Target: a maximum zone-centre phonon frequency without LO shift of 515 cm⁻¹, within 20 cm⁻¹, among 11 crystals of space group Pmm2. Candidates were calculated one by one with r2SCAN in GPAW 26.7.0.

For each candidate, the volume per atom from earlier calculations is as follows:

```
candidate  volume per atom (Å³)
MgMnTeSe                   29.2
MgZnTeSe                   27.6
Si2GeSn                    24.1
Si11Ge                     20.4
B4SbAsP2                   13.6
AlInAsP                    24.2
MgCdTeSe                   30.8
MgHgTeSe                   31.2
ZnHgTeS                    26.9
ZnSnAsP                    23.8
CdGeCS                     17.8
```

Earlier results for crystals of space group Pmm2 suggest that the maximum zone-centre phonon frequency without LO shift is mostly lower where the volume per atom is larger, and the search uses this as a guide. The first candidate is ZnHgTeS, with a maximum zone-centre phonon frequency without LO shift of 239 cm⁻¹. Too low. A smaller volume per atom should help, so CdGeCS (17.8 Å³) comes next, giving 725 cm⁻¹. A linear estimate from the last two points suggests a volume per atom near 21.7 Å³. The closest remaining candidate is Si11Ge, at 20.4 Å³, giving 513 cm⁻¹. This is the crystal sought, so the search ends here.